The question here is which of 10 point defects in crystals that contain tin reaches a change in volume per atom of -1.907 %, give or take 0.100 %. We calculated the change in volume per atom one candidate at a time, using PBE+D3(BJ) in VASP.

From earlier calculations we already know the distance to the site's neighbours for every candidate. These values are shown here:

| candidate | crystal structure | defect | mean distance to neighbours (Å) |
|---|---|---|---|
| ZrSnSe4 | P2/m | In-doped, cell of 24 atoms | 2.7807 |
| HfSn2SeS5 | P3m1 | 5% Sb | 2.9308 |
| ZrSn2Se2S4 | P3m1 | Nb-doped, cell of 36 atoms | 2.5633 |
| Sn2TeSeS2 | P3m1 | Al-doped, cell of 24 atoms | 2.5437 |
| Sn3Se5S | P3m1 | Cl-doped, cell of 36 atoms | 2.8083 |
| HfSn2S6 | C2/m | As-doped, cell of 27 atoms | 2.7008 |
| SnO | P4/nmm | Sb-doped, cell of 32 atoms | 2.1230 |
| SnSe2 | P6_3mc | Bi-doped, −3% biaxial strain in the (0001) plane, cell of 24 atoms | 2.8100 |
| TiSn2S6 | P-3m1 | Sb-doped, cell of 36 atoms | 2.5821 |
| Sn4Se5S3 | Cm | 12.5% Bi | 2.8268 |

Among point defects in crystals that contain tin, earlier results show that a larger change in volume per atom is mostly found where the distance to the site's neighbours is larger. This guided our choice. For HfSn2SeS5 with 5% Sb, our first candidate, we get a change in volume per atom of 0.498 %. The value is above the target, so we picked Sb-doped TiSn2S6, which has a smaller distance to the site's neighbours (2.5821 Å). Its result is 1.754 %. Against our rule of thumb, Sb-doped TiSn2S6 ends up further from the target. This shows that the distance to the site's neighbours is not the only thing that counts, so we continued the search. We are too high. A crystal with a smaller distance to the site's neighbours should help. Sb-doped SnO has 2.1230 Å and gives -1.958 %. That is close enough, so this is the one.